The aim is to find the biaxial strain in the (001) plane for which YTaO4 (P2/c) has a volume per atom of 12.19 Å³, with a tolerance of 0.02 Å³. Each run is a calculation with PBE in SIESTA 5.4.2. Results can be looked up for the settings -2.25, -1.5, -0.75 and 0 %, but not for any intermediate setting.

A first calculation at 0 % yields 12.55 Å³. Given that the value is too high and that stretching a crystal usually gives it more volume, the appropriate next setting is −1.5 %. It yields 12.30 Å³. From a linear estimate based on the last two runs, the target should lie at about −2.16 %. Running at −2.25 %, the closest available setting, gives 12.18 Å³. With this result the target of 12.19 Å³ is met, and the search ends.